### Adjusting the strain along [001] under uniaxial stress to reach a target minimum direct gap in SiGeO4 (P2_1/c)

At which strain along [001] under uniaxial stress does the minimum direct gap of SiGeO4 (P2_1/c) reach 2.568 eV, within 0.007 eV? To answer this I ran calculations with PBEsol in SIESTA. Only the settings -1, 0, +1 and +2 % can be run, and no values in between.

I began at 0 %, which gave 2.501 eV. This value is too low. As one run does not show which way to go, I tried −1 % next, which gave 2.565 eV. With this result the target is met within the tolerance, after two runs.